# Finding a crystal with a chosen density of states near the Fermi level among crystals that contain sulfur

In this example we had 12 crystals that contain sulfur and wanted to find one with a density of states near the Fermi level of 0.601 states/eV per atom, within 0.010 states/eV per atom. We calculated the density of states near the Fermi level with PW91 in FLEUR, one candidate at a time. The structures used here came from an earlier relaxation with PBE.

The table below lists the mean atomic mass of each candidate, which was already known before the search.

| candidate | mean atomic mass (u) |
|---|---|
| Zn4Bi2S (P4/mmm) | 102 |
| Hf2S (P6_3/mmc) | 130 |
| NaTiS2 (R-3m) | 34 |
| InAgSO (P3m1) | 68 |
| Nb4PC2S (P-6m2) | 57 |
| Hg2SeS (R-3m) | 128 |
| TaSnS2 (P6_3/mmc) | 91 |
| NbSO (Cmmm) | 47 |
| Hg2Sn2TeS3 (Pmmm) | 108 |
| Ta2SbPS2 (Cm) | 96 |
| LiTiS2 (R-3m) | 30 |
| Cs2BaZrS4 (P-3m1) | 78 |

We used a trend seen in earlier results for crystals that contain sulfur: those with a higher mean atomic mass mostly had a lower density of states near the Fermi level. This guided which candidate we picked.

As the first candidate we took NaTiS2. The result was 0.554 states/eV per atom. The last value was too low, so we looked for a lower mean atomic mass. With 30 u, LiTiS2 fit, and it gave 0.603 states/eV per atom. That was close enough, and we had found the crystal we were after.